Among 11 films with (010) faces, we search for one whose ionisation energy equals 4.581 eV to within 0.090 eV. Each candidate is calculated in turn with r2SCAN in GPAW 26.7.0.

Earlier calculations give the band gap of each candidate, as listed in the following table.

| candidate | crystal structure | film | band gap (eV) |
|---|---|---|---|
| CaF2(010) | Pmc2_1 | 12.5 Å | 6.4 |
| TiSiO4(010) | Cmmm | 9.4 Å | 1.0 |
| SnSiO4(010) | Cmmm | 12.9 Å | 2.2 |
| ZrHfO4(010) | Pc | 15.7 Å | 4.2 |
| Al4SbAs3(010) | Cm | 10.3 Å | 1.0 |
| Sn3Te2Se(010) | C2/m | 13.1 Å | 0.7 |
| Al2GaAs3(010) | Imm2 | 12.1 Å | 1.4 |
| Zn2BeSeS2(010) | Imm2 | 11.1 Å | 3.2 |
| BeCd4Te3Se2(010) | Cm | 8.7 Å | 2.0 |
| HfO2(010) | Pca2_1 | 10.0 Å | 4.1 |
| Ta2O5(010) | Cmmm | 19.7 Å | 1.4 |

The choice of candidates is guided by earlier results for films with (010) faces, in which a larger band gap usually came with a higher ionisation energy. A first calculation on HfO2(010) yields 7.377 eV. As the value is too high, the next candidate should have a smaller band gap. For Sn3Te2Se(010), with 0.7 eV, the calculation gives 4.574 eV. Since this result falls within the tolerance, this is the crystal that was sought, found after two runs.